We have 12 crystals of space group I-4 and want one with an effective hole mass of 0.87 mₑ, give or take 0.09 mₑ. The effective hole mass is calculated with PBE, using VASP, for one crystal at a time.

The following table gives the minimum direct gap for each candidate, as obtained in earlier calculations.

| candidate | minimum direct gap (eV) |
|---|---|
| GaCu2BS4 | 1.62 |
| Si9Ge | 1.26 |
| Hf2VAlO8 | 1.80 |
| AlGaAg2Se4 | 0.65 |
| ZnIn2S4 | 1.57 |
| InCuGeS4 | 1.11 |
| Ti5SiN8 | 1.27 |
| VBi2PO8 | 2.33 |
| Ga2HgTe4 | 0.65 |
| NaLaW2O8 | 4.12 |
| Si9Pb | 1.04 |
| Si9Sn | 1.20 |

Among crystals of space group I-4, a larger minimum direct gap has mostly gone with a larger effective hole mass in earlier results. This tells us where to look first.

We begin with VBi2PO8, which gives 1.11 mₑ. To bring the result down, we pick a crystal with a smaller minimum direct gap, namely Hf2VAlO8 at 1.80 eV. The calculation gives 2.98 mₑ. This is a reminder that minimum direct gap is only a guide. The result for Hf2VAlO8 went the wrong way, and the search goes on. Since we are above the target, we move to a smaller minimum direct gap. The candidate is AlGaAg2Se4 (0.65 eV), and it gives 0.24 mₑ. Drawing a straight line through the two latest results, we expect the target at a minimum direct gap of about 0.91 eV. We take Si9Pb, at 1.04 eV, and obtain 0.20 mₑ. With Si9Pb, the result moved away from the target although the minimum direct gap pointed the other way. We take this into account and go on. To bring the result up, we pick a crystal with a larger minimum direct gap, namely GaCu2BS4 at 1.62 eV. The calculation gives 0.85 mₑ. That is within the tolerance, so this crystal is the one we wanted.